# Selecting a crystal by ionisation energy from films with (100) faces

This search looks for a crystal with an ionisation energy of 4.747 eV, within 0.070 eV, among 11 films with (100) faces. Each candidate in turn gets an LDA calculation in GPAW. The crystal structures come from a prior relaxation with PBEsol. The table below collects the band gap of the candidates from earlier calculations.

| candidate | crystal structure | film | band gap (eV) |
|---|---|---|---|
| Bi2Se3(100) | Pnma | 11.7 Å | 0.88 |
| BaTa2O6(100) | Pbam | 12.2 Å | 2.61 |
| Al2InAs2P(100) | I-4m2 | 8.1 Å | 0.93 |
| GaNO4(100) | I-4 | 4.5 Å | 3.20 |
| Ga5As3P2(100) | Imm2 | 7.9 Å | 0.99 |
| LiGaO2(100) | Pna2_1 | 10.8 Å | 1.92 |
| Pb3Te2S(100) | I4/mmm | 8.9 Å | 0.67 |
| AgBiTeO(100) | P4/nmm | 8.1 Å | 0.24 |
| SnSiO4(100) | Pmn2_1 | 7.4 Å | 0.34 |
| Na2LiH3S3(100) | – | 11 Å, Li at the surface | 2.78 |
| Zr3Hf2O10(100) | – | 9 Å, Hf at the surface | 3.18 |

For films with (100) faces, earlier results indicate that the band gap and the ionisation energy mostly rise together. The search therefore picks candidates by their band gap.

We start with GaNO4(100), which gives 8.102 eV. This is too high, so the next candidate has a smaller band gap: AgBiTeO(100), at 0.24 eV. It gives 4.275 eV. A linear estimate from the last two results points to a band gap near 0.61 eV. The closest remaining candidate is Pb3Te2S(100), at 0.67 eV, and it yields 4.767 eV. The search therefore ends with this crystal as the one sought.